Goal: a longitudinal speed of sound of 7.090 km/s for GdScO3 (Pnma), within 0.050 km/s, by choosing the share of Gd replaced by Y. Method: SevenNet-l3i5+D3(BJ), run in SevenNet. Runs are available only at 0, 25, 50, 75 and 100 %.

The starting point is 0 %. There the value is 6.314 km/s. The search starts at the edge of the range of settings. That first value is already too low. So every remaining candidate lies on one side. Next comes 25 %. The result is 6.532 km/s. A straight line through the last two runs reaches the target at about 89 %. The nearest available setting is 100 %. It gives 7.378 km/s. A linear estimate from the last two runs points to about 74 %. The closest setting we can use is 75 %. The result there is 7.058 km/s. The result is close enough to 7.090 km/s. The search is complete after four runs.